Which of 12 crystals of the Cu3Au type has a shear modulus of 45.10 GPa, to within 5.00 GPa? To answer this, the shear modulus is calculated for one candidate at a time, with PBE in VASP 6.6.1.

Each candidate's mean nearest-neighbour distance, known from earlier work of this kind, is given in the table that follows.

```
candidate  mean nearest-neighbour distance (Å)
MnNi3                                   2.5225
Rh3Ge                                   2.7189
TiAl3                                   2.8137
Ni3Sb                                   2.6415
MnPt3                                   2.7763
MnPd3                                   2.7728
Mg3Sc                                   3.1924
Ag3Pt                                   2.8902
NiIr3                                   2.6934
PdIr3                                   2.7475
ZrZn3                                   2.8802
PtRu3                                   2.7174
```

Among crystals of the Cu3Au type, a larger mean nearest-neighbour distance has mostly gone together with a lower shear modulus in earlier results, and this is used to choose among the candidates.

1. For the first candidate, Rh3Ge, the shear modulus comes out at 59.63 GPa.
2. As the result lies above the target, the next choice is MnPd3, with a larger mean nearest-neighbour distance of 2.7728 Å. It gives 58.59 GPa.
3. That is too high, so the next candidate is a crystal with a larger mean nearest-neighbour distance: TiAl3, whose mean nearest-neighbour distance is 2.8137 Å. It gives 69.76 GPa.
4. Contrary to the rule of thumb, TiAl3 takes us further from the target. Clearly mean nearest-neighbour distance is not the only factor, and we continue. Since the value exceeds the target, the next candidate should have a larger mean nearest-neighbour distance. This is Ag3Pt, at 2.8902 Å, which yields 34.53 GPa.
5. Assuming a straight line through the last two results gives an estimated mean nearest-neighbour distance of 2.8672 Å. Of the candidates still open, ZrZn3, with 2.8802 Å, is closest. It gives 45.71 GPa.

This crystal meets the requirement, and the search is complete.